Which of 15 crystals that contain tellurium has a minimum direct gap of 1.70 eV, within 0.08 eV? Calculations with PBE+D3(BJ) in VASP 6.6.1 are run for one candidate at a time. The geometries used here come from an earlier relaxation with PBE.

The mean atomic mass is already known for every candidate. The table below lists it.

| candidate | structure | mean atomic mass (u) |
|---|---|---|
| AlCuTe2 | I-42d | 86 |
| Cd5Te2SeS2 | I-4m2 | 96 |
| CdTe | zinc blende | 120 |
| Zn4CdTe4S | Imm2 | 92 |
| SrCaTeS | R3m | 72 |
| Zn3Cd3Te4Se2 | P3m1 | 100 |
| Zn3TeSeS | Cm | 72 |
| GaCuTe2 | I-42d | 97 |
| Mg4CdTe4S | Imm2 | 75 |
| Zn3Cd5Te8 | Cm | 111 |
| Cd5Pb3Te8 | Cm | 138 |
| Cd2TeSe | P3m1 | 108 |
| Be4CdTe4S | Imm2 | 69 |
| K3GaTe3 | P2_1/c | 81 |
| InBiTeS2 | Imm2 | 103 |

In crystals that contain tellurium, the minimum direct gap and the mean atomic mass have mostly varied in opposite directions in earlier results. The search relies on this tendency when choosing candidates. The search starts with SrCaTeS, which gives 2.29 eV. Since the result is too high, a candidate with a higher mean atomic mass is chosen. AlCuTe2 has a mean atomic mass of 86 u and gives 1.02 eV. A linear estimate based on the two most recent results suggests a mean atomic mass of about 79 u. The nearest remaining crystal is K3GaTe3, whose mean atomic mass is 81 u. It gives 1.74 eV. This crystal meets the target of 1.70 eV within the tolerance. Three runs were needed in total.